Sought is the pressure at which LiNbO3 (R3c) has a minimum direct gap of 3.58 eV, within 0.01 eV. Calculations with PBEsol in Quantum ESPRESSO are used. Results can be obtained at 0, 1.5, 3 and 6 GPa and at no intermediate or additional settings.

Starting at 0 GPa, the result is 3.53 eV. With the end of the range already tried and found too low, the remaining settings all lay on one side. Of these, 1.5 GPa was chosen next. It gave 3.55 eV. From a straight line through the last two results, the target is expected at about 3.8 GPa. The run at 3 GPa, the nearest possible, gives 3.58 eV. This result lies within the tolerance of the target value, so no further runs were made.